We wish to determine the pressure that brings the density of H15C7N2ClO4 (P1) to 1.805 g/cm³, to within 0.010 g/cm³. The calculations are made in the unnamed code with rVV10. Only the settings 0, 1, 2, 3 and 4 GPa are available for the calculations.

Our starting point is 0 GPa, which gives 1.571 g/cm³. The current value is too low. From physics we expect the following: pressure raises the density. Following this, we continue with 2 GPa and obtain 1.705 g/cm³.

The direction was correct, but the target has not yet been reached. Continuing to 4 GPa, we obtain 1.799 g/cm³. This is within the tolerance of the target, so the search ends here after three runs.

The following table summarizes the runs discussed so far, arranged in the sequence in which they were performed.

```
pressure (GPa)  density (g/cm³)
0                         1.571
2                         1.705
4                         1.799
```